We looked for the biaxial strain in the (10-10) plane at which the volume per atom of Ru (hcp) comes to 14.379 Å³, give or take 0.030 Å³. All runs were done with GFN1-xTB in tblite. The available runs cover -1.5, -0.75, 0, +0.75 and +1.5 %, and nothing in between or beyond.

At +0.75 %, the first result is 14.214 Å³. So far the result is too low. We know that stretching a crystal usually gives it more volume, so the search moves to +1.5 %. That run gives 14.373 Å³. This is close enough to the target of 14.379 Å³, and the search ends after two runs.